At what biaxial strain in the (001) plane does the density of Mg2GeSnN4 (Pc) equal 4.56 g/cm³ to within 0.01 g/cm³? This is determined by MACE-MPA-0 calculations in MACE. Only the settings -1, 0, +1 and +2 % can be computed.

The first run, at 0 %, gives 4.62 g/cm³.

The current result is too high, and stretching a crystal usually lowers its density. The search therefore moves to +1 %. Result: 4.56 g/cm³.

With this result the target of 4.56 g/cm³ is reached within the tolerance, and the search stops.